Matching a wanted density within a set of crystals of two elements

The target is a density of 2.89 g/cm³, within 0.50 g/cm³, and the candidates are 12 crystals of two elements. Calculations with PBEsol in VASP 6.6.1 are run for one of them at a time.

The following table shows the mean atomic mass, which is known for every candidate.

<table>
<tr><th>candidate</th><th>structure</th><th>mean atomic mass (u)</th></tr>
<tr><td>Ti6O</td><td>P-31m</td><td>43.3</td></tr>
<tr><td>TiW</td><td>P4/mmm</td><td>115.9</td></tr>
<tr><td>Au2O</td><td>Pn-3m</td><td>136.6</td></tr>
<tr><td>NbZn2</td><td>cubic Laves</td><td>74.6</td></tr>
<tr><td>Mg3Ge</td><td>P6_3/m</td><td>36.4</td></tr>
<tr><td>Ba2Si</td><td>antifluorite</td><td>100.9</td></tr>
<tr><td>Nb5Se4</td><td>I4/m</td><td>86.7</td></tr>
<tr><td>Pd3Pt</td><td>I4/mmm</td><td>128.6</td></tr>
<tr><td>Mg3Si</td><td>P6_3/m</td><td>25.2</td></tr>
<tr><td>HfSe2</td><td>fluorite</td><td>112.1</td></tr>
<tr><td>CrRe2</td><td>P-3m1</td><td>141.5</td></tr>
<tr><td>AlCo</td><td>P6/mmm</td><td>43.0</td></tr>
</table>

We are guided by earlier results for crystals of two elements, in which those with a higher mean atomic mass mostly show a higher density. Our first choice is CrRe2. The result is 17.14 g/cm³. That is too high, so we turn to a crystal with a lower mean atomic mass: Mg3Ge, whose mean atomic mass is 36.4 u. It gives 2.97 g/cm³. With this crystal the target of 2.89 g/cm³ is met, and the search ends after two runs.